### Search among crystals of space group Pmmn for a given minimum direct gap

Task: among 8 crystals of space group Pmmn, find one with a minimum direct gap of 4.546 eV (tolerance 0.100 eV). Method: HSE06, in VASP, one candidate per run. Before these calculations, the structures had been relaxed with r2SCAN. Each candidate, with its mean atomic mass, which is already known:

```
candidate  mean atomic mass (u)
K3AuGe4                   75.60
CaMgO2                    24.10
ScAlN2                    24.99
MgCdO2                    42.18
Rb3AuGe4                  92.99
MgZnO2                    30.42
Cs3AuGe4                 110.78
Nb2O5                     37.97
```

Among crystals of space group Pmmn, a higher mean atomic mass has mostly gone with a smaller minimum direct gap in earlier results. The choice of candidate follows this trend.

Starting with Cs3AuGe4, the minimum direct gap comes out as 1.496 eV.

Too low, so a crystal with a lower mean atomic mass is next: Nb2O5, with mean atomic mass 37.97 u. It gives 4.505 eV.

The result matches the target 4.546 eV, so this is the crystal looked for. The search stops after two runs.